Suppose we want the mean nearest-neighbour distance of CoNi4Si10 (R-3m) to be 2.331 Å, within 0.001 Å. At which strain along [0001] under uniaxial stress does this happen? We find out through calculations with PBE, run in VASP 6.6.1. Only -1.5, -0.75, 0, +0.75 and +1.5 % are available as settings for the runs, and any answer must be chosen from among them.

At 0 %, the starting point of the search, the result is 2.328 Å.

Because the current value is too low, we need to push it the other way. Here a basic physical fact helps: stretching a crystal usually moves its atoms apart. Following it, we choose +1.5 % and obtain 2.334 Å.

Using a straight line through the last two points, we estimate that the target lies at about +0.75 %. The run at +0.75 %, the nearest available setting, yields 2.331 Å.

This is close enough to 2.331 Å to count as a match, so no further runs are needed. In total we made three runs.